The goal was to identify which of 9 crystals that contain sodium has an effective hole mass of 0.390 mₑ to within 0.030 mₑ. For this purpose, the effective hole mass was calculated with AM05 in VASP 6.6.1, one candidate after another. Prior to these calculations, the crystal structures were relaxed with r2SCAN. The table below lists the band gap of each candidate, as known from earlier calculations.

| candidate | band gap (eV) |
|---|---|
| NaLiTa2Se6 (Amm2) | 1.0 |
| KNa2SbS4 (I-42m) | 2.1 |
| NaLiTaNbSe6 (Cm) | 0.8 |
| NaCu7O4 (C2/m) | 0.8 |
| NaLiNb2Se6 (Amm2) | 0.7 |
| Na3SbS4 (I-43m) | 2.0 |
| NaLiTaNbSe6 (Amm2) | 0.8 |
| Na4Mg4Sb3P (Cm) | 0.5 |
| Na2Mg2SbP (Cm) | 0.4 |

For crystals that contain sodium, a larger band gap has mostly been found alongside a larger effective hole mass in earlier results, which informed the order in which candidates were examined.

The first candidate, NaLiTaNbSe6 (Amm2), gives an effective hole mass of 0.819 mₑ.

The value exceeds the target, and we therefore selected Na2Mg2SbP, whose band gap of 0.4 eV is smaller. Its calculation gives 0.374 mₑ.

For Na2Mg2SbP, we obtain 0.374 mₑ, which meets the target, so no further candidates were calculated beyond the two runs already made.